**Reaching a target uniaxial stress in MgZn3O4 (Pm) by adjusting the strain along [001] under uniaxial stress**

This section asks what strain along [001] under uniaxial stress brings the uniaxial stress of MgZn3O4 (Pm) to 1.45 GPa. A tolerance of 0.10 GPa applies, and the calculations use rigid-ion Morse in LAMMPS. Calculations are available only at -1.5, -0.75, +0.75 and +1.5 %.

Starting at -0.75 %, the calculation returns -0.75 GPa.
The value so far is too low. It is known that more stretching needs more tensile stress. The next run therefore uses +0.75 %, which gives 0.72 GPa.
Fitting a straight line through the last two runs suggests about +1.49 %. At +1.5 %, the nearest available setting, the value is 1.46 GPa.
This lies within the tolerance of the target, and the search ends.

All runs discussed so far are collected in the following table, in the order of their execution.

| strain (%) | uniaxial stress (GPa) |
|---|---|
| -0.75 | -0.75 |
| 0.75 | 0.72 |
| 1.5 | 1.46 |